**A screen of crystals of space group P6_3mc by maximum zone-centre phonon frequency without LO shift**

The question is which of 15 crystals of space group P6_3mc has a maximum zone-centre phonon frequency without LO shift of 293.6 cm⁻¹, within 20.0 cm⁻¹. To answer it, the maximum zone-centre phonon frequency without LO shift is calculated with PBE in the unnamed code, one candidate after the other. The table lists the bulk modulus of each candidate, taken from earlier calculations.

| candidate | bulk modulus (GPa) |
|---|---|
| SiSnC2 | 158 |
| WSiC2 | 220 |
| HfSiC2 | 162 |
| CdS | 53 |
| ZrSiC2 | 157 |
| ScGa2N3 | 154 |
| TiNbAlC | 159 |
| HfTiSbP | 117 |
| MoSiC2 | 211 |
| Ti2AlN3 | 191 |
| TaC | 223 |
| NbSiC2 | 190 |
| ScNbInC | 119 |
| ZnS | 69 |
| SnC | 123 |

Earlier results indicate that, for crystals of space group P6_3mc, the maximum zone-centre phonon frequency without LO shift is mostly higher where the bulk modulus is higher. The choice of candidates follows this pattern.

We start with WSiC2, which gives 760.1 cm⁻¹.

Too high. A lower bulk modulus should help, so ZnS (69 GPa) comes next and yields 326.1 cm⁻¹.

Next comes CdS, whose bulk modulus of 53 GPa is closest to the linear estimate of 58 GPa. Its result is 280.9 cm⁻¹.

This crystal is the one that was looked for, and the search ends here.